Among 11 crystals of space group P-4m2 that contain arsenic, we look for a minimum direct gap of 0.73 eV within 0.03 eV, running PBEsol calculations in VASP for one candidate at a time. The following table collects the mean nearest-neighbour distance of the candidates from earlier calculations.

```
candidate    mean nearest-neighbour distance (Å)
Al3AsP2                                    2.389
Al3GaAs2P2                                 2.404
AlGa7As8                                   2.453
ScAlAs2                                    2.513
Ga3AsP2                                    2.381
Al5GaAs6                                   2.459
Al3GaSb2As2                                2.541
Al2Ga2SbAs3                                2.493
AlGa3Sb2As2                                2.542
TaAsO4                                     2.027
Al3AgAs2Se2                                2.461
```

The search relies on earlier results for crystals of space group P-4m2 that contain arsenic, in which a larger mean nearest-neighbour distance mostly comes with a smaller minimum direct gap. The search begins with ScAlAs2. Its minimum direct gap is 1.21 eV. The last value lies above the target, so the next candidate needs a larger mean nearest-neighbour distance. We choose AlGa3Sb2As2 (2.542 Å), which gives 0.31 eV. The result is too low, so we move to a crystal with a smaller mean nearest-neighbour distance: Al3GaSb2As2, with 2.541 Å. It gives 0.74 eV. With this result the crystal matches 0.73 eV, and the search stops after three runs.